We look for the pressure that brings the lattice parameter b of Zn3GaNi3Sb (Amm2) to 5.30 Å, with a tolerance of 0.01 Å. Each run uses PBEsol in VASP 6.6.1. For this task, you pick your runs from 0, 4, 8 and 12 GPa and from nothing else.

The search begins at 0 GPa, which gives 5.42 Å. The current value is too high. From physics we know that pressure usually shortens the lattice parameters, so 8 GPa is the sensible next choice. It yields 5.30 Å. This lies within the tolerance, so the search stops.